Which of the crystals of space group R3m has the wanted maximum zone-centre phonon frequency without LO shift

I search 10 crystals of space group R3m for a maximum zone-centre phonon frequency without LO shift of 201.11 cm⁻¹, within 8.00 cm⁻¹. Each candidate gets its own PBE+D4 calculation in CP2K.

The mean nearest-neighbour distance of each candidate is known from earlier calculations and appears in the table below.

| candidate | mean nearest-neighbour distance (Å) |
|---|---|
| GaTlP2 | 2.425 |
| AlTlP2 | 2.419 |
| ZnCdO2 | 2.035 |
| In5As4P | 2.624 |
| As2Te2Se | 2.784 |
| InTe | 2.827 |
| InSe | 2.667 |
| AlGaSbP | 2.441 |
| TlAuP2 | 2.447 |
| InTlP2 | 2.575 |

Among crystals of space group R3m, a larger mean nearest-neighbour distance mostly goes with a lower maximum zone-centre phonon frequency without LO shift, according to earlier results. That guides which candidate I try.

My first calculation is for InTlP2 and gives 313.30 cm⁻¹. Too high, so I move to a larger mean nearest-neighbour distance. InTe has 2.827 Å and comes out at 204.84 cm⁻¹. That is within the tolerance, so this is the crystal the search was for.